### Searching crystals that contain oxygen for a target volume per atom

Among 11 crystals that contain oxygen, you look for a volume per atom of 13.5 Å³, with a tolerance of 0.2 Å³. The calculations run one by one in SIESTA 5.4.2 with vdW-DF.

You start from the known mean atomic masses of the candidates, listed below.

| candidate | structure | mean atomic mass (u) |
|---|---|---|
| ZrTiO4 | Cmmm | 33.85 |
| ZrHfTi2O8 | C222 | 41.12 |
| LaGaO3 | I4/mcm | 51.33 |
| WMoO5 | Amm2 | 51.40 |
| Sr2HfRuO6 | I4/m | 55.08 |
| Hf2N2O | Cmc2_1 | 80.20 |
| Al3InO6 | R3 | 29.18 |
| CaHfO3 | cubic perovskite | 53.31 |
| ScAl2InO6 | Imm2 | 30.97 |
| Li2TiMoO6 | P4/mmm | 25.37 |
| GaCuO2 | P6_3/mmc | 41.32 |

We pick candidates with a simple rule that holds for crystals that contain oxygen: a higher mean atomic mass usually comes with a larger volume per atom.

First you compute ScAl2InO6 and get 10.3 Å³. Too low, so you choose LaGaO3, whose mean atomic mass is higher at 51.33 u. The calculation gives 12.6 Å³. A straight line through the last two results puts the target at a mean atomic mass of about 59.30 u. Of the candidates left, Sr2HfRuO6 comes nearest with 55.08 u, and it gives 13.6 Å³. That matches the target of 13.5 Å³, and the search ends after three runs.